Using UPET 0.3.1 with PET-MAD-S 1.6, runs at several values of the strain along [1-100] under uniaxial stress are made until the transverse strain of CuAuSn2 (P-3m1) is within 0.1 % of 1.1 %. Runs are available only at the following settings: -3, -1.5, +1.5 and +3 %.

The first run, at -1.5 %, gives 0.6 %. Going to -3 % is the natural next step, because the value is too low and a crystal that is stretched in one direction usually shrinks across it. The run at -3 % gives 1.1 %. This is close enough to 1.1 %, so no further runs are needed.